### Target in-plane stress for Cu12Sn3Sb (Pmm2): search over the biaxial strain in the (001) plane

The aim is to find the biaxial strain in the (001) plane at which Cu12Sn3Sb (Pmm2) has an in-plane stress of 1.62 GPa, to within 0.20 GPa. Calculations use PBE in VASP 6.6.1. Calculations can be done at -1.5, -0.75, +0.75 and +1.5 % only.

A first calculation at +0.75 % yields 1.06 GPa. The last result is too low, and more stretching needs more tensile stress. The next setting is +1.5 %. It yields 1.48 GPa. That is close enough to 1.62 GPa. No further runs are needed.